With LDA in SIESTA 5.4.2, 10 crystals that contain nitrogen are calculated one at a time until a band gap within 0.07 eV of 3.26 eV is found. The crystal structures had been relaxed beforehand with PBE. For each candidate the mean atomic mass is known in advance. The table gives these values.

```
candidate  structure  mean atomic mass (u)
ZrMoN2          R-3m                  53.8
Nb4CN3            Pm                  53.2
YAlGaN3         P3m1                  37.9
ZnSiN2        P2_1/c                  30.4
Nb2CN         P4/mmm                  53.0
Sc4GaInN6       C2/m                  37.4
Sc2GaN3         Immm                  33.6
VBiN2F2         Cmmm                  54.3
CrWN2           I4mm                  66.0
AlGa3InN5        R3m                  42.1
```

Within crystals that contain nitrogen, the mean atomic mass and the band gap have so far tended to move in opposite directions, those with a higher mean atomic mass mostly having a smaller band gap. This informs the selection. CrWN2 is calculated first, giving a band gap of 0.00 eV. Since the value lies below the target, ZnSiN2 is chosen for its lower mean atomic mass of 30.4 u. Its result is 3.27 eV. The result matches the target of 3.26 eV, so this crystal is the one looked for, found after two runs.